We look for the biaxial strain in the (001) plane that gives LuYTa2O8 (C2) an in-plane stress of 5.325 GPa, within 0.600 GPa. Each run is an r2SCAN calculation in VASP 6.6.1. Runs were possible at a fixed set of settings only. These were -2.4, -1.2, +1.2 and +2.4 %.

The first run is at -2.4 %. It gives -6.964 GPa. The search tries +1.2 % next and gets 2.875 GPa. The reason for this choice is simple. The value was too low, and more stretching needs more tensile stress.

A linear estimate puts the target at roughly +2.1 %. We try +2.4 %, the nearest setting, and get 5.071 GPa. That meets the target of 5.325 GPa. The answer is +2.4 %, with 5.071 GPa, found after three runs.